**Screening crystals of three elements for a target minimum direct gap**

Using GPAW 26.7.0 with HSE06@PBE, the workflow calculates the minimum direct gap of 9 crystals of three elements one by one until it finds a value of 2.6 eV, within 0.2 eV. Structural relaxation was carried out earlier with PBE, and the relaxed structures served as input for these calculations. The mean atomic mass of every candidate is already known and is listed in the table below.

```
candidate  structure  mean atomic mass (u)
Y3NbO7          Cmcm                    43
NaBiO3           R-3                    56
ZnSnO2          I4mm                    54
LiBO2          I-42d                    12
SiGeO4            Pc                    27
Ga3AlAs4       P-4m2                    67
Zr5SiN8         R-3m                    43
MgBeTe4       P2_1/c                    91
NaH2N           Fddd                    10
```

Among crystals of three elements, earlier results show that those with a higher mean atomic mass mostly have a smaller minimum direct gap. This guides the choice of the next candidate. The first calculation, for NaH2N, yields 3.2 eV. This is too high, so the next candidate should have a higher mean atomic mass. The choice is LiBO2, whose mean atomic mass is 12 u, and it gives 9.2 eV. Contrary to the rule of thumb, LiBO2 lands further from the target, so the mean atomic mass cannot be the only factor. The search goes on. With the last result too high, Ga3AlAs4 is chosen next for its higher mean atomic mass of 67 u. Its calculation gives 1.2 eV. From the last two points, a linear estimate suggests a mean atomic mass of roughly 57 u. The candidate nearest to this is NaBiO3, with 56 u, and its result is 2.5 eV. Since the result lies within the tolerance around the target of 2.6 eV, this crystal is the one sought, and the search is complete.